# Crystals that contain germanium: screening by effective hole mass

Which of these 12 crystals that contain germanium reaches an effective hole mass of 1.5 mₑ within 0.1 mₑ? Running them in turn with PBE in VASP 6.6.1. Each candidate already has a calculated band gap. The values are below.

| candidate | structure | band gap (eV) |
|---|---|---|
| GeTe | R3m | 0.549 |
| Si9Ge | I-4m2 | 0.545 |
| MgGePN | P3m1 | 1.333 |
| Li2In2SiGe3O12 | P1 | 2.667 |
| Si2GeSnO8 | Amm2 | 1.812 |
| SiGe3Sn4O16 | Pmm2 | 1.031 |
| Si3Ge2 | Cm | 0.503 |
| SrMoGeO6 | P312 | 1.892 |
| Al2CdGeO6 | R3 | 2.507 |
| Zr3GeO8 | P2/m | 2.253 |
| SiGe | C2/c | 0.565 |
| HfGe3F10 | Pmmm | 2.710 |

For crystals that contain germanium, a larger band gap mostly goes with a larger effective hole mass. That is from earlier results. We use it to pick the next candidate. Began with SrMoGeO6, which gives 2.6 mₑ. The value is too high. With a smaller band gap of 1.031 eV, SiGe3Sn4O16 is next and gives 1.5 mₑ. This crystal is the one we wanted. Search done after two runs.